### Na2S (antifluorite): the lattice parameter a as a function of the pressure

For Na2S (antifluorite), the lattice parameter a is to be brought to 6.33 Å, within 0.03 Å, by varying the pressure. Calculations with PBE in CP2K 2026.2 supply the values. Results can be obtained at 0, 1.5, 3 and 6 GPa, but not at intermediate settings.

The search begins at 0 GPa, which gives 6.58 Å. So far the result is too high. It is known that pressure usually shortens the lattice parameters. The search therefore moves to 1.5 GPa, which gives 6.47 Å. By a linear estimate from the two most recent runs, the target lies at about 3.4 GPa. At 3 GPa, the nearest available setting, the result is 6.39 Å. The target has not yet been reached in this direction, so 6 GPa, further along, is tried next and gives 6.25 Å. No setting meets the tolerance. The target of 6.33 Å lies between the results for 3 GPa and 6 GPa, which are neighbouring settings, but neither result is close enough. The closer is 3 GPa, with 6.39 Å. A straight line between the two results reaches the target at about 4.3 GPa.

For reference, the runs are tabulated below in the sequence in which they were carried out.

| pressure (GPa) | a (Å) |
|---|---|
| 0 | 6.58 |
| 1.5 | 6.47 |
| 3 | 6.39 |
| 6 | 6.25 |